**Target longitudinal speed of sound search in crystals of space group P3m1**

Sought here is a crystal among 11 crystals of space group P3m1 with a longitudinal speed of sound of 5.0 km/s, within 0.1 km/s. Values come from PET-MAD-S 1.6 in UPET 0.3.1, one candidate at a time. For guidance, the known mean atomic mass of each candidate appears in the following table.

| candidate | mean atomic mass (u) |
|---|---|
| GaBBi2 | 124.62 |
| Si2Ge2SnC | 55.36 |
| Ga2AsP | 61.34 |
| Zr2HfCN2 | 66.83 |
| Ga2BP3 | 40.53 |
| GaIn2Sb2As | 102.97 |
| Al2Ga2SbAs3 | 67.49 |
| Si4GeC | 32.83 |
| Cd2HgTe2Se | 126.60 |
| Al2CuAg | 56.34 |
| LaScAlN3 | 42.14 |

The choice is guided by earlier results for crystals of space group P3m1: where the mean atomic mass is higher, the longitudinal speed of sound is mostly lower.

Starting with Zr2HfCN2 gives 6.7 km/s. Above target, so the search moves to a higher mean atomic mass: GaIn2Sb2As at 102.97 u gives 3.8 km/s. Since the result falls short of the target, Al2Ga2SbAs3 follows, with a lower mean atomic mass of 67.49 u, and yields 4.9 km/s. That matches the target of 5.0 km/s, so this is the crystal the search was looking for. Total: three runs.